The biaxial strain in the (0001) plane at which Zr3Al3C5 (P6_3/mmc) reaches the wanted mean nearest-neighbour distance

For Zr3Al3C5 (P6_3/mmc), we want a mean nearest-neighbour distance of 2.1561 Å (within 0.0010 Å) and ask which biaxial strain in the (0001) plane gives it. Calculations with PET-MAD-S 1.6 in UPET were used to find out. Only the settings -1, 0, +1 and +2 % were possible for the runs.

At 0 %, the result is 2.1460 Å. Since stretching a crystal usually moves its atoms apart and our value was too low, it made sense to try +2 % next. That run gave 2.1657 Å. A linear estimate based on the last two runs gives about +1.0 %. We ran +1 %, as close to that as possible, and obtained 2.1557 Å. This meets the target of 2.1561 Å within the tolerance, which ends the search.